Adjusting the biaxial strain in the (110) plane to set the density of states near the Fermi level of HfWO4 (P4/mmm)

For HfWO4 (P4/mmm), the aim was to find the biaxial strain in the (110) plane at which the density of states near the Fermi level came to 0.829 states/eV per atom, to within 0.007 states/eV per atom. This was done by calculations with PBE, using SIESTA 5.4.2. No settings other than 0, +1, +2 and +3 % could be used for the runs.

A first run was made at 0 %. It gave 0.775 states/eV per atom. The opening run sat at the limit of the available settings and fell short of the target. With every remaining setting lying on one side, +1 % followed and gave 0.833 states/eV per atom. This lay within the tolerance of the target, and the search ended there after two runs.